To locate the share of Nb replaced by Mo that brings the lattice parameter a of NbN (WC type) to 2.908 Å (tolerance 0.001 Å), we carried out a series of SOGGA calculations with VASP 6.6.1. Calculations are available only at the following settings: 0, 5.56, 12.5 and 25 %.

The first setting, 12.5 %, gives a value of 2.918 Å.

The result is too high. Because one run does not reveal the trend, a further calculation at 25 % was carried out, giving 2.908 Å. The tolerance is thus satisfied, and the search terminates after two runs.